Which of 9 crystals that contain antimony has a minimum direct gap of 3.36 eV, within 0.10 eV? This was determined by calculating the minimum direct gap of one candidate at a time in VASP 6.6.1 with HSE03. Structural relaxation was done separately with PBEsol, and the relaxed structures were used as input. The known values of mean atomic mass for all candidates are given in the following table.

| candidate | structure | mean atomic mass (u) |
|---|---|---|
| In6SbAs3P2 | P31m | 91.4 |
| CoSbO4 | Imma | 40.8 |
| Al2Ga3InSb6 | P31m | 92.4 |
| Al2GaSb2As | Imm2 | 73.7 |
| Ga4Sb3P | P-4m2 | 84.4 |
| ZnSnSb2 | I-42d | 106.9 |
| Al4Sb3P | P-4m2 | 63.0 |
| PbSb2O6 | P-31m | 60.7 |
| Ga3Sb2P | Imm2 | 80.6 |

Previous results on crystals that contain antimony were used as a guide. For these, a higher mean atomic mass has mostly been accompanied by a smaller minimum direct gap.

Starting with Ga4Sb3P, a value of 0.71 eV is found. As the result is below the target, CoSbO4 was chosen next for its lower mean atomic mass (40.8 u). This gives 3.41 eV. The search therefore stops here, since this is the crystal that was sought.